**Search over pressure for a target change in volume per atom of HfTiMo2Si4 (Pmm2)**

Using GPAW 26.7.0 with PBEsol, I looked for the pressure at which the change in volume per atom of HfTiMo2Si4 (Pmm2) came to -0.85 %, allowing a deviation of 0.10 %. The calculations could only be run at 1.5, 3, 4.5 and 6 GPa.

I started at 6 GPa, which gave -3.30 %. The result from the first run, made at an end setting, was too low. Because no setting existed past that end, the search could only continue in one direction, and 4.5 GPa gave -2.53 %.

The last two runs, joined by a straight line, pointed to about 1.2 GPa. The closest setting I could use was 1.5 GPa, and it gave -0.88 %. The result was within the tolerance, which ended the search after three runs.